Our aim was to tune the biaxial strain in the (100) plane until the mean nearest-neighbour distance of Ga2InN3 (Cm) came within 0.002 Å of 1.998 Å. All runs were done in VASP 6.6.1 with PBE. The runs were limited to -2, -1, 0, +1 and +2 %, so no other settings were available to us.

We started at -1 % and got 1.991 Å.

So far the value is too low. We know that stretching a crystal usually moves its atoms apart, so the next step was +1 %, which gave 2.007 Å.

From a straight line through the last two runs we expect the target at about -0.1 %. The nearest setting is 0 %, giving 1.999 Å.

This is close enough to 1.998 Å, and we are done after three runs.